**Required biaxial strain in the (001) plane for a given volume per atom of CoNi2PdSi8 (Cm)**

For CoNi2PdSi8 (Cm) I looked for the biaxial strain in the (001) plane that gives a volume per atom of 13.388 Å³, accepting a deviation of up to 0.020 Å³. The calculations were done with PBEsol in VASP 6.6.1. The settings open to me are -1.6, -0.8, 0, +0.8 and +1.6 %. Nothing in between can be run.

At +1.6 % the result is 13.668 Å³. The value so far is too high. Since stretching a crystal usually gives it more volume, I moved to 0 %, which gave 13.483 Å³.

The straight line through the last two results meets the target at about -0.82 %. At -0.8 %, the closest setting, the result is 13.401 Å³. This value is acceptable, and I stopped the search.